We want the share of Co replaced by Pt at which the density of Ti3Co3Si2Ge (P-62m) comes to 9.3 g/cm³, give or take 0.2 g/cm³. Calculations with PBEsol in VASP should tell us. The settings available for runs are 0, 33.3, 66.7 and 100 %, and only those.

At 100 %, the first result is 10.6 g/cm³.
Too high at the very first setting, which was already at the edge of the range. So the search can only continue on one side, and 66.7 % is the next stop. It returns 9.4 g/cm³.
That is inside the tolerance, so the search stops here after two runs.